# Crystals of space group Imm2 with a prescribed band gap

Problem: which of 15 crystals of space group Imm2 has a band gap of 0.846 eV, within 0.070 eV? The band gap is calculated with PW91 in FLEUR, one candidate at a time. The geometries come from an earlier relaxation with PBEsol.

The table below gives the known mean atomic mass of each candidate.

| candidate | mean atomic mass (u) |
|---|---|
| BeCd2SeS2 | 62.82 |
| Mg2Hg3Se5 | 104.52 |
| GePb3C2 | 119.71 |
| BaSrBi | 144.64 |
| Nb2SiS | 61.49 |
| YScInN3 | 48.45 |
| Nb2GeS | 72.63 |
| Si4GeSn | 50.61 |
| Sn2Pb3Te3Se2 | 139.98 |
| Al2InP3 | 43.62 |
| Al2InSb3 | 89.01 |
| Ga3As2P | 65.00 |
| ZnCd2SeS2 | 72.22 |
| LuGaO3 | 58.54 |
| In3Sb2P | 103.16 |

The choice is guided by earlier results for crystals of space group Imm2: in these, a higher mean atomic mass mostly comes with a smaller band gap. The first candidate is ZnCd2SeS2. Its band gap comes out at 1.120 eV. Too high. Next is a crystal with a higher mean atomic mass, namely Al2InSb3 (89.01 u), which gives 0.807 eV. This is the crystal that was looked for. The search took two runs.